We want the volume per atom of Sr2CaCu2Bi2O8 (I4/mmm) at 13.702 Å³, within 0.030 Å³. Calculations with PBE+D3(BJ) in the unnamed plane-wave code tell us which pressure achieves this. Here the calculation accepts only a few settings, namely 0, 1.5, 3 and 4.5 GPa.

At 0 GPa, our first run yields 14.318 Å³. So far the result is too high. We know that pressure lowers the volume per atom. This points us to 3 GPa, and the run there gives 13.871 Å³.

A straight line through the last two runs reaches the target at about 4.1 GPa. The nearest available setting is 4.5 GPa, which gives 13.681 Å³. We stop here: 4.5 GPa gives 13.681 Å³, close enough to 13.702 Å³, and the search takes three runs.